In this example we have 11 crystals that contain zinc and want to find one whose maximum zone-centre phonon frequency without LO shift is 333 cm⁻¹, within 20 cm⁻¹. The maximum zone-centre phonon frequency without LO shift is calculated for one candidate at a time, using PET-OMAD-S in UPET. Earlier calculations have already provided the mean nearest-neighbour distance for every candidate, as shown in the table below.

```
candidate   structure  mean nearest-neighbour distance (Å)
Zn3Ag3AsP2        P-6                                 2.58
Zn6TeS5            Cm                                 2.34
Ba2ZnTeO6       Fm-3m                                 2.19
MgZnHgTe3        Imm2                                 2.72
ZnSn2Se3        P-3m1                                 2.82
MgZn2N2         P-3m1                                 2.08
Ti4ZnSnN2       P-6m2                                 2.27
Zn3In2Pt3        Pmm2                                 2.66
Mg3ZnO4         Pm-3m                                 2.12
NaZnSb         P4/nmm                                 2.90
Zn4Se3S         P-4m2                                 2.40
```

A helpful pattern comes from earlier results for crystals that contain zinc: when the mean nearest-neighbour distance is larger, the maximum zone-centre phonon frequency without LO shift is mostly lower. We use this to decide where to look.

Our first choice is Ti4ZnSnN2. Its maximum zone-centre phonon frequency without LO shift turns out to be 593 cm⁻¹. This is too high, so we next try a crystal with a larger mean nearest-neighbour distance: MgZnHgTe3, whose mean nearest-neighbour distance is 2.72 Å. It gives 268 cm⁻¹. From a linear estimate based on the last two results, the target lies at a mean nearest-neighbour distance of about 2.63 Å. Among those left, Zn3In2Pt3 is nearest (2.66 Å) and gives 218 cm⁻¹. The result for Zn3In2Pt3 has moved away from the target, against our rule of thumb, which shows that the mean nearest-neighbour distance is not all that matters. We continue the search from here. To bring the value up toward the target, we pick a crystal with a smaller mean nearest-neighbour distance, namely Zn4Se3S with 2.40 Å. It yields 295 cm⁻¹. Estimate by straight line: mean nearest-neighbour distance ≈ 2.27 Å. Next Zn6TeS5 (2.34 Å): 334 cm⁻¹. This result, 334 cm⁻¹ for Zn6TeS5, is close enough to 333 cm⁻¹, so the search is complete after five runs.